### Tuning the minimum direct gap of TiSnO3 (Amm2) through the pressure

To find the pressure that gives TiSnO3 (Amm2) a minimum direct gap of 1.904 eV (within 0.020 eV), I ran Quantum ESPRESSO with revPBE at several settings. The structures were relaxed with PBEsol before these calculations. We can only run it at 0, 2.5, 5 and 10 GPa.

The starting point was 10 GPa, which gave 1.585 eV.

Since the first setting sits at the edge of the range and fell short, only one direction is open. I ran 5 GPa next. The result is 1.712 eV.

A linear estimate from the last two runs puts the target near −2.6 GPa. I used 0 GPa, the closest setting available. The result was 1.911 eV.

This lies within the tolerance of the target. The search took three runs.